### Biaxial strain in the (11-20) plane as a control of the density in Hf2CN (R-3m)

For Hf2CN (R-3m), we seek the biaxial strain in the (11-20) plane giving a density of 12.67 g/cm³, with a tolerance of 0.03 g/cm³, from r2SCAN calculations carried out in VASP. Calculations are available only at 0, +1, +2 and +3 %.

We begin at 0 %, which gives 13.28 g/cm³. The value so far is too high. Since stretching a crystal usually lowers its density, the next run used +1 %, which gave 13.08 g/cm³. Drawing a straight line through the last two results gives about +3.1 % for the target. At +3 %, the nearest setting available, the result is 12.69 g/cm³. This result lies within the tolerance, which ends the search after three runs.